Finding the pressure that gives ZnHgTeS (R3m) the mean nearest-neighbour distance I want

The aim is to locate the pressure for which the mean nearest-neighbour distance of ZnHgTeS (R3m) comes to 2.387 Å within 0.004 Å, using revPBE+D3(BJ) in VASP 6.6.1. Runs are only possible at 0, 2, 4, 6 and 8 GPa, so the answer has to come from one of those settings.

The search begins at 0 GPa, which gives 2.452 Å. At this point the result is too high. We know that pressure usually brings the atoms closer together, so the search moves to 4 GPa, and that run gives 2.404 Å. Following a linear estimate based on the last two runs, the target lies near 5.4 GPa. The nearest available choice, 6 GPa, gives 2.385 Å. That meets the target within the tolerance, so we can stop here.

To keep track of everything, I have put all the runs in one table, in the order they were done.

\begin{tabular}{lr}
\hline
pressure (GPa) & mean nearest-neighbour distance (Å) \\
\hline
0 & 2.452 \\
4 & 2.404 \\
6 & 2.385 \\
\hline
\end{tabular}